Goal: among 13 silver-doped crystals, one with a change in volume per atom of -0.72 %, within 0.10 %. Candidates run one by one with PBE in GPAW.

Each candidate already has a calculated distance to the site's neighbours, listed below.

| candidate | crystal structure | defect | mean distance to neighbours (Å) |
|---|---|---|---|
| CuInS2 | I-42d | Ag-doped, cell of 32 atoms | 2.532 |
| ZnCdSeS | Pmm2 | Ag-doped, cell of 32 atoms | 2.576 |
| Na5AuSO2 | P4/mmm | Ag-doped, cell of 36 atoms | 2.029 |
| CaCdF4 | Pmmn | Ag-doped, cell of 24 atoms | 2.406 |
| KMgAs | Pmmn | Ag-doped, −3% biaxial strain in the (100) plane, cell of 24 atoms | 2.782 |
| MgAl2Ir | Heusler | Ag-doped, cell of 32 atoms | 2.663 |
| GeO2 | P4_2/mnm | Ag-doped, −2% biaxial strain in the (001) plane, cell of 24 atoms | 2.026 |
| Ge3TeSeS | Cm | Ag-doped, −1.5% biaxial strain in the (11-20) plane, cell of 24 atoms | 2.913 |
| Mg3ZnO4 | Pm-3m | Ag-doped, cell of 32 atoms | 2.278 |
| CuAsS | Pnma | Ag-doped, cell of 24 atoms | 2.528 |
| SnSe | rock salt | Ag-doped, cell of 32 atoms | 2.959 |
| NaFeO2 | C2/m | Ag-doped, cell of 32 atoms | 2.453 |
| ZnAl4Cu | I422 | Ag-doped, cell of 24 atoms | 2.709 |

The choice is guided by earlier results for silver-doped crystals: where the distance to the site's neighbours is larger, the change in volume per atom is mostly smaller. Run 1 is Ag-doped MgAl2Ir, with change in volume per atom at 0.12 %. This is too high, so a crystal with a larger distance to the site's neighbours is taken next: Ag-doped Ge3TeSeS, whose distance to the site's neighbours is 2.913 Å. It gives -0.73 %. This crystal lies within tolerance of the target, and the search is complete.